The question here is which of the 14 crystals that contain fluorine comes to a minimum direct gap of 8.9 eV, to within 0.2 eV. Calculations are done one candidate at a time, with HSE06 in Quantum ESPRESSO. The crystal structures had been relaxed beforehand with PBEsol, not with the method used for these calculations. For reference, the mean atomic mass of every candidate is given below.

```
candidate                  mean atomic mass (u)
LaSF (P4/nmm)                                63
CaF2 (fluorite)                              26
LiNbF6 (R-3)                                 27
CaMgF4 (P4/mmm)                              23
AlF3 (ReO3 type)                             21
CsMgF3 (cubic perovskite)                    43
YF3 (R-3c)                                   36
CsCaF3 (cubic perovskite)                    46
Cs2PdF6 (Fm-3m)                              54
CsCdF3 (cubic perovskite)                    60
YF3 (ReO3 type)                              36
KF (rock salt)                               29
MgF2 (fluorite)                              21
Cs2NiF6 (Fm-3m)                              49
```

Earlier results for crystals that contain fluorine show that those with a higher mean atomic mass mostly have a smaller minimum direct gap, and this guided the choice of candidates.

The search begins with YF3 (R-3c), whose minimum direct gap comes out at 9.3 eV. With the result too high, the next choice is CsMgF3, which has a higher mean atomic mass (43 u). The calculation gives 9.0 eV. That matches 8.9 eV closely enough, so the search stops after two runs.